Which of 10 crystals that contain calcium has a formation energy of -2.3589 eV/atom, within 0.0500 eV/atom? We calculated the formation energy with PBEsol in VASP, one candidate at a time.

Values of the volume per atom from earlier calculations are collected for all candidates in the following table.

| candidate | structure | volume per atom (Å³) |
|---|---|---|
| CaMnO3 | R-3 | 11.335 |
| CaBeSeS | P3m1 | 22.536 |
| CaTeO3 | P2_1/m | 15.260 |
| SrCa2Te3 | C2/c | 32.895 |
| Ca2SiGeSn2O10 | C2 | 12.578 |
| SrCaFe2O4 | P4/mmm | 12.081 |
| Ca6HfO8 | Fm-3m | 14.226 |
| CaLi2Ta2O7 | I4/mmm | 11.657 |
| CaCrMoO6 | P312 | 12.155 |
| CaY2Te2Se2 | P2/m | 30.500 |

Among crystals that contain calcium, a larger volume per atom has mostly been found together with a higher formation energy in earlier results, and the selection of candidates was guided accordingly.

We began with CaCrMoO6, for which the formation energy is -2.2970 eV/atom.

The value lies above the target. The next candidate, CaMnO3, has a smaller volume per atom of 11.335 Å³ and gives -2.3638 eV/atom.

With the tolerance met, this crystal is identified as the one sought.